Aim of this series: the pressure giving SiSn (wurtzite) a volume per atom of 26.35 Å³ within 0.08 Å³, found from runs with PBEsol in VASP. Only the settings 0, 1, 2 and 4 GPa were available for runs.

Started at 0 GPa. Result: 26.91 Å³. Result too high. Because pressure lowers the volume per atom, the search moved to 2 GPa, which returned 26.11 Å³. A linear estimate placed the target at about 1.4 GPa. The run was made at 1 GPa instead, as the nearest possible setting, and gave 26.49 Å³. No setting met the target of 26.35 Å³. The neighbouring settings 1 GPa and 2 GPa bracketed it, but neither result was within the tolerance. The closest was 1 GPa, with 26.49 Å³. A straight line between the two results reached the target at about 1.4 GPa.

Runs, in the order made:

```
pressure (GPa)  volume per atom (Å³)
0                              26.91
2                              26.11
1                              26.49
```